My question here is simple: what biaxial strain in the (001) plane brings the density of states near the Fermi level of Ti2VWSi4 (Pmm2) to 0.56 states/eV per atom, give or take 0.01 states/eV per atom? To find out, I ran PBEsol calculations in SIESTA. Before these calculations, I had relaxed the crystal structures with PBE. The settings available to me were limited to -2.25, -1.5, -0.75 and 0 %.

I started at 0 % and got 0.51 states/eV per atom.

Because I had started at an extreme setting and fallen short, there was only one direction left to go. I moved to -1.5 % and obtained 0.57 states/eV per atom.

This falls within the tolerance, and I stopped there.